We are given 11 crystals of space group P4/mmm and need one with a density of 8.26 g/cm³, to within 0.30 g/cm³. Candidates are calculated one by one using MACE-MPA-0 in MACE. The candidates, with their known mean atomic mass, are:

```json
[
  {"candidate": "TiCu", "mean atomic mass (u)": 56},
  {"candidate": "ZnFeCo2", "mean atomic mass (u)": 60},
  {"candidate": "Ta8N5", "mean atomic mass (u)": 117},
  {"candidate": "HfTaPb2O6", "mean atomic mass (u)": 87},
  {"candidate": "ZnNi3Ru2", "mean atomic mass (u)": 74},
  {"candidate": "InAs", "mean atomic mass (u)": 95},
  {"candidate": "Fe6PtGe", "mean atomic mass (u)": 75},
  {"candidate": "Ba2Ca2Cu3HgO8", "mean atomic mass (u)": 55},
  {"candidate": "Sc2MnAlC", "mean atomic mass (u)": 37},
  {"candidate": "Mg4As2S", "mean atomic mass (u)": 40},
  {"candidate": "KRu2BiO6", "mean atomic mass (u)": 55}
]
```

Among crystals of space group P4/mmm, earlier results show that the density is mostly higher where the mean atomic mass is higher. This rule guides the search. We begin with Fe6PtGe and obtain 9.90 g/cm³. To bring the value down, ZnFeCo2 is calculated (mean atomic mass 60 u, lower): 8.31 g/cm³. Here we have found the crystal in question, and no further run is needed.